This search covers 9 crystals of space group Cmmm that contain palladium. The target is a net spin moment per atom of 2.1 μB, with a tolerance of 0.1 μB, and I calculate the candidates singly with PBEsol in Quantum ESPRESSO. Here are the known values of the density of states near the Fermi level for the candidates, taken from earlier calculations.

| candidate | DOS within 0.2 eV of the Fermi level (states/eV per atom) |
|---|---|
| MnNi2Pd2Pt3 | 1.36 |
| CoPd | 0.96 |
| MnFePdPt | 0.95 |
| Mn3AuPd2 | 0.60 |
| Ni2PdPt | 1.56 |
| Ni3Pd | 1.63 |
| FePd3 | 0.97 |
| Fe2PdPt | 0.64 |
| Fe2Ni2PdPt3 | 0.84 |

For crystals of space group Cmmm that contain palladium, the net spin moment per atom is mostly smaller where the density of states near the Fermi level is higher, according to earlier results. This guided my choice.

The first calculation, for Fe2Ni2PdPt3, gives 1.2 μB. The value is below the target. I therefore chose Mn3AuPd2, with its lower density of states near the Fermi level of 0.60 states/eV per atom, and got 2.1 μB. With this result, I have found the crystal I was looking for, after two runs.